To find the share of Ge replaced by Si that brings the density of BaGe2 (I4_1/amd) to 4.5 g/cm³ (tolerance 0.1 g/cm³), we ran a series of PBEsol calculations in VASP 6.6.1. Only the settings 0, 25, 62.5, 87.5 and 100 % are accessible in the present set of runs.

Starting from 100 %, we obtain 4.3 g/cm³. 87.5 % was tried next, because the first run, made at the end of the range of settings, gave a value that was too low and left candidates on one side only. It gave 4.5 g/cm³. Since this result is within the tolerance, no further runs were needed. In total, the search took two runs.